The strain along [001] under uniaxial stress at which the band gap of Al2SiO5 (P-1) equals 6.527 eV within 0.020 eV is sought. Calculations are carried out with r2SCAN in VASP 6.6.1. No setting other than -3, -1.5, 0, +1.5 and +3 % can be used in a run.

A first calculation at 0 % yields 6.638 eV.

The result is too high, and one run does not show which way the setting should be changed. A second run is therefore made at -3 %, giving 6.814 eV.

A linear estimate places the target at about +1.9 %. Since +1.5 % is the nearest setting available, the next run is made there, with a result of 6.522 eV.

The target is thereby met within the tolerance, so no further runs are made.